The pressure at which Rh3Mo2 (P-3m1) reaches a desired density of states near the Fermi level

At which pressure does the density of states near the Fermi level of Rh3Mo2 (P-3m1) reach 1.249 states/eV per atom, within 0.005 states/eV per atom? Calculations with PBE in CP2K answer this. We take the structures as relaxed with PBEsol and do not relax them again. Each candidate setting must come from this list: 0, 5, 10, 15 and 20 GPa.

We start at 20 GPa and obtain 1.182 states/eV per atom.

The search starts at an extreme setting, and the value there is too low. That leaves only one direction to go. Setting 15 GPa comes next and yields 1.202 states/eV per atom.

Drawing a straight line through the two latest points puts the target near 3.2 GPa. At 5 GPa, the nearest setting we can use, the value is 1.248 states/eV per atom.

With 1.248 states/eV per atom at 5 GPa, the search reaches its goal of 1.249 states/eV per atom after three runs.

Here are all the runs, in the order they were made.

```
pressure (GPa)  DOS within 0.2 eV of the Fermi level (states/eV per atom)
20                                                                  1.182
15                                                                  1.202
5                                                                   1.248
```